Crystals of three elements screened for a target mean nearest-neighbour distance

Among 11 crystals of three elements, the task is to find one with a mean nearest-neighbour distance of 3.3209 Å, within 0.0500 Å. The mean nearest-neighbour distance is calculated with MACE-MPA-0 in MACE 0.3.16, one candidate at a time. The known mean atomic mass of all candidates is listed below.

| candidate | structure | mean atomic mass (u) |
|---|---|---|
| CsBaBr3 | Pnma | 101.99 |
| TiFe6Ge6 | P6/mmm | 62.98 |
| ZrWC2 | P-6m2 | 74.77 |
| TiNbN2 | Imma | 42.20 |
| TiTaO4 | R-3m | 48.80 |
| YAl3P4 | Cm | 36.72 |
| Ni2RuSi | Heusler | 61.64 |
| KLaSb | Imm2 | 99.92 |
| KMgSb | P4/nmm | 61.72 |
| FeSn2H6 | Fm-3m | 33.26 |
| BaVO3 | cubic perovskite | 47.25 |

Since earlier results for crystals of three elements mostly pair a higher mean atomic mass with a larger mean nearest-neighbour distance, the mean atomic mass of each candidate serves as a guide to its mean nearest-neighbour distance.

Starting with ZrWC2, the calculated mean nearest-neighbour distance is 2.2011 Å. This is too low, so the next candidate has a higher mean atomic mass: CsBaBr3, whose mean atomic mass is 101.99 u. It gives 3.3413 Å. That value is close enough to 3.3209 Å, so this crystal is the one sought, found after two runs.